## ZnSiN2 (P3m1): setting the band gap by changing the pressure

The target is a band gap of 0.893 eV for ZnSiN2 (P3m1), with a tolerance of 0.006 eV. The pressure is varied, and each setting is calculated with LDA in GPAW. The crystal structures were relaxed beforehand with another method, PBEsol. Only the values 0, 1.5, 3 and 4.5 GPa can be sampled in the calculations.

The starting point is 0 GPa. It gives 0.853 eV.

Run one used the outermost setting, and the value came out too low. The remaining settings are all on one side. The search moved to 1.5 GPa. This run gave 0.893 eV.

This value is close enough to the target. The search is complete after two runs.